Selecting by substitution energy from a set of gold-doped crystals

Among 10 gold-doped crystals, one with a substitution energy of -0.54 eV, within 0.10 eV, is to be found. Candidates are calculated one by one with PET-MAD-S 1.6 in UPET.

The table below lists the distance to the site's neighbours for each candidate, taken from earlier calculations.

| candidate | crystal structure | defect | mean distance to neighbours (Å) |
|---|---|---|---|
| Al3Ag | C2/m | Au-doped, cell of 36 atoms | 2.84 |
| ZnAgPt2 | P4/mmm | Au-doped, cell of 32 atoms | 2.87 |
| TaCo2Ir | P4/mmm | Au-doped, cell of 32 atoms | 2.66 |
| Al4CuPt3 | R3 | Au-doped, cell of 32 atoms | 2.66 |
| Mg3CuO4 | Pm-3m | Au-doped, cell of 32 atoms | 2.28 |
| Hg2TeS | R3m | Au-doped, cell of 28 atoms | 2.61 |
| CaMgHf2P4 | P4/mmm | Au-doped, cell of 64 atoms | 2.60 |
| MgAl7 | R-3m | Au-doped, cell of 32 atoms | 2.88 |
| Cu | fcc | Au-doped, cell of 27 atoms | 2.60 |
| WMo7 | Im-3m | Au-doped, cell of 32 atoms | 2.79 |

Since earlier results for gold-doped crystals show the substitution energy mostly falling as the distance to the site's neighbours rises, we choose candidates with this in mind.

Starting with Au-doped TaCo2Ir, we find a substitution energy of 1.17 eV. The result is above the target. The next candidate should have a larger distance to the site's neighbours, so we take Au-doped MgAl7 (2.88 Å) and obtain -1.38 eV. From a straight line through the last two results we estimate a distance to the site's neighbours of 2.81 Å. The nearest candidate left is Au-doped WMo7, with 2.79 Å, giving 1.33 eV. Drawing a straight line through the last two points, we expect the target near a distance to the site's neighbours of 2.85 Å. The closest remaining candidate is Au-doped Al3Ag, at 2.84 Å, which yields -0.51 eV. That matches the target of -0.54 eV, and the search is complete.